Among 13 crystals of space group Pm, the aim is a minimum direct gap of 0.47 eV within 0.05 eV. Candidates are calculated one after another with LDA in CP2K.

The following table lists the known mean atomic mass of every candidate.

```
candidate    mean atomic mass (u)
MgGaInSnN4                   47.9
Al3GaSb2AsP                  62.5
CdSiH2O4                     25.8
Al2Ga2SbAs3                  67.5
Sc3SbTe3Se3                  87.6
ZnCd3Se4                     89.8
AlInAsP                      61.9
Cd4Te3Se                    113.9
CdSnH2O4                     37.1
GaInAsP                      72.6
CdGeH2O4                     31.4
AlGa4In3N8                   47.6
Al8As3P5                     37.2
```

For crystals of space group Pm, earlier results point to a trend: a higher mean atomic mass mostly comes with a smaller minimum direct gap. The choice of candidates follows it.

A first calculation, for CdSnH2O4, yields a minimum direct gap of 1.15 eV. The next candidate, Al3GaSb2AsP, has a higher mean atomic mass (62.5 u), as the last result was too high. It gives 0.77 eV. The last two results, joined by a straight line, point to a mean atomic mass of about 82.6 u. Taking Sc3SbTe3Se3 (87.6 u), the closest remaining, gives 0.84 eV. For Sc3SbTe3Se3, the value moved the wrong way despite the mean atomic mass, which shows that the mean atomic mass does not decide everything. The search continues from here. Since the result is too high, the next candidate has a higher mean atomic mass. Cd4Te3Se, with 113.9 u, gives 0.37 eV. The next candidate, ZnCd3Se4, has a lower mean atomic mass (89.8 u), as the last result was too low. It gives 0.50 eV. With this crystal found, the search is complete after five runs.